The question is at which biaxial strain in the (001) plane the c-axis Drude plasma energy of AlNi (CsCl type) reaches 7.51 eV, within 0.03 eV. We answer it with PBEsol calculations in Quantum ESPRESSO 7.5. Any run has to use one of -1.5, -0.75, +0.75 and +1.5 %. Settings in between are not available.

At -0.75 % the result is 7.34 eV. Too low, and with a single point the direction is unclear. A second run at +1.5 % gives 6.93 eV.

A linear estimate through the last two runs points to about -1.68 %. We run the nearest setting, -1.5 %, and obtain 7.50 eV. That is inside the tolerance. No further runs are needed.